Which of 13 crystals of space group R-3 comes to an elastic constant C11 of 267 GPa, give or take 7 GPa? To find out, MACE-MPA-0 calculations in MACE are run for one candidate at a time. The following table gives, for each candidate, the formation energy obtained in earlier calculations.

```
candidate,formation energy (eV/atom)
ZnGeCl6,-0.8845
LaMg2SbO6,-2.5699
La2CoNiTe6,-0.7904
Zr8O13,-3.1252
TiCdB2O6,-2.5143
Mn5CuSe6,-0.3737
InCu3S3,-0.2504
ZnSnO3,-1.6686
Zr7Pb2O16,-3.1512
MgNi4S6,-0.4235
La2CoNiS6,-1.1520
La2CoNiSe6,-1.0328
La2CdSiO6,-2.8942
```

Within crystals of space group R-3, previous results suggest that a higher formation energy usually comes with a lower elastic constant C11, so the formation energy serves as a guide.

The first candidate is La2CdSiO6, with a calculated elastic constant C11 of 220 GPa. As the result is too low, the search moves to a lower formation energy and takes Zr7Pb2O16 (-3.1512 eV/atom), which comes out at 270 GPa. This meets the target of 267 GPa within the tolerance, so this crystal is the match, after two runs.